A prescribed volume per atom for LuScTa2O8 (P2) and the biaxial strain in the (001) plane required to reach it

The following question is considered: at which biaxial strain in the (001) plane is a volume per atom of 12.43 Å³ obtained for LuScTa2O8 (P2), within 0.02 Å³? It is answered by calculations with PBE in VASP 6.6.1. The settings open to calculation are restricted to -1.6, -0.8, 0, +0.8 and +1.6 %.

At -1.6 %, the first run yields 12.07 Å³. The value obtained so far is too low. Since stretching a crystal usually gives it more volume, the next run is made at -0.8 %, which gives 12.19 Å³. A straight line through the last two runs reaches the target at about +0.80 %. The nearest available setting is +0.8 %, which gives 12.43 Å³. With this result the target of 12.43 Å³ is reached within the tolerance, and the search is ended.